Selection of a crystal with a given substitution energy from a set of bismuth-doped crystals

Among 14 bismuth-doped crystals, the one with a substitution energy of 1.059 eV, within 0.100 eV, is sought. The substitution energy is calculated for one candidate at a time with PBE+D3(BJ) in GPAW.

The change in volume per atom of each candidate, known from earlier calculations, is listed in the following table.

| candidate | crystal structure | defect | change in volume (%) |
|---|---|---|---|
| TiS2 | CdI2 type | Bi-doped, cell of 27 atoms | 4.490 |
| ZrHfSnSe6 | P3m1 | Bi-doped, cell of 36 atoms | 0.497 |
| Ga3InSe4 | P3m1 | Bi-doped, cell of 32 atoms | 1.186 |
| TiSn3Se8 | P-3m1 | Bi-doped, cell of 36 atoms | 0.634 |
| Mo2TeSe2S | P3m1 | Bi-doped, +1.6% biaxial strain in the (0001) plane, cell of 24 atoms | 0.335 |
| TiSnS4 | P-3m1 | Bi-doped, −1.2% biaxial strain in the (0001) plane, cell of 24 atoms | 1.448 |
| InSe | P-6m2 | Bi-doped, cell of 32 atoms | 1.670 |
| TiNbSn2S8 | P3m1 | Bi-doped, cell of 36 atoms | 1.199 |
| Mo2SeS3 | P-3m1 | Bi-doped, cell of 36 atoms | 1.060 |
| WS2 | P6_3/mmc | Bi-doped, cell of 24 atoms | 3.892 |
| NbMo3Se8 | Imm2 | Bi-doped, cell of 24 atoms | 5.746 |
| Hf2Se3S | P3m1 | Bi-doped, cell of 24 atoms | 2.213 |
| PtSeS | P3m1 | Bi-doped, cell of 24 atoms | 3.144 |
| TiSn2S6 | C2/m | Bi-doped, cell of 27 atoms | 0.038 |

In earlier results for bismuth-doped crystals, the change in volume per atom and the substitution energy mostly increase together. This relation, limited to bismuth-doped crystals, served as a guide in the search. Starting with Bi-doped WS2, a value of 3.025 eV is obtained. With the result above the target, Bi-doped Mo2SeS3 is selected next for its smaller change in volume per atom of 1.060 %. This yields 1.997 eV. Since the value is too high, the search moves to a smaller change in volume per atom. For Bi-doped Mo2TeSe2S, with 0.335 %, 1.302 eV is obtained. A linear estimate from the two most recent results points to a change in volume per atom of about 0.082 %. The nearest remaining candidate is Bi-doped TiSn2S6, with 0.038 %, for which 1.082 eV is obtained. This is within the tolerance of the target, 1.059 eV, and this crystal is therefore identified as the one sought. The search ended after four runs.